### Matching a chosen density among crystals of two elements: a worked exercise

Problem: which of 9 crystals of two elements has a density of 9.70 g/cm³, within 0.30 g/cm³? We calculate the density one candidate at a time, with r2SCAN+rVV10 in VASP.

We already have the mean atomic mass for each crystal. It is shown in the table.

| candidate | mean atomic mass (u) |
|---|---|
| Pd5B (I4/mmm) | 90 |
| Sc2Se3 (R-3m) | 65 |
| LuAu (CsCl type) | 186 |
| Cu5Mo (R-3c) | 69 |
| CO2 (P4_2/mnm) | 15 |
| Al6Se7 (P2_1/m) | 55 |
| Cu2Ag (I4/mmm) | 78 |
| PdTe (rock salt) | 117 |
| TiO2 (Pbcn) | 27 |

Earlier results for crystals of two elements show a trend. Those with a higher mean atomic mass mostly have a higher density. We use this to guide the choice. The search begins with Sc2Se3, which gives 4.48 g/cm³. The last result lies below the target. We pick Pd5B, since its mean atomic mass of 90 u is higher. Its result is 10.83 g/cm³. We draw a straight line through the last two results. It reaches the target near a mean atomic mass of 86 u. The closest candidate left is Cu2Ag (78 u), which gives 9.78 g/cm³. This is within the tolerance. So this crystal is the one we were looking for.